The aim here is to find the thickness of a film with (10-10) faces at which ZrTi2 (P6/mmm) attains a mean nearest-neighbour distance of 2.814 Å, to within 0.001 Å. The answer comes from calculations with EAM, run in LAMMPS 22 Jul 2025. Within this study, a crystal can be computed at 4, 8.1, 12.1 and 16.1 Å only.

At 16.1 Å, the starting point, the calculation returns 2.820 Å. With the extreme setting of the first run giving too high a result, every remaining candidate lay on a single side of it. Of these, 8.1 Å was tried next, and the calculation returned 2.814 Å. That meets the target: at 8.1 Å, the value is 2.814 Å, and the search ends after two runs.